This section determines the pressure at which the lattice parameter b of InSbS4 (Cmmm) equals 8.3909 Å to within 0.0200 Å, using PBEsol calculations in the unnamed code. The set of settings at which runs are possible is limited to 0, 2, 4, 6 and 8 GPa.

The first run, at 0 GPa, gives 8.7643 Å. The current value is too high. It is known that pressure usually shortens the lattice parameters. The search therefore moves to 4 GPa, which yields 8.4971 Å. The straight line through the two most recent results meets the target at roughly 5.6 GPa. At 6 GPa, the nearest setting that can be used, the calculation gives 8.4003 Å. This value meets the target of 8.3909 Å within the tolerance, and no further run is needed.